## Locating the strain along [0001] under uniaxial stress at which B2PN (R3m) reaches a set volume per atom

The aim is to find the strain along [0001] under uniaxial stress at which B2PN (R3m) has a volume per atom of 8.96 Å³, to within 0.01 Å³. Calculations use PET-MAD-S 1.6 in UPET 0.3.1. Only the settings 0, +0.8, +1.6 and +2.4 % can be computed, and the search is restricted to them.

At 0 %, the first result is 8.82 Å³. The current result is too low, and stretching a crystal usually gives it more volume. The search accordingly continues with +1.6 % and obtains 8.91 Å³. A straight line through the last two runs reaches the target at about +2.49 %. The nearest available setting is +2.4 %, which gives 8.96 Å³. With this, the target is met and the search is complete.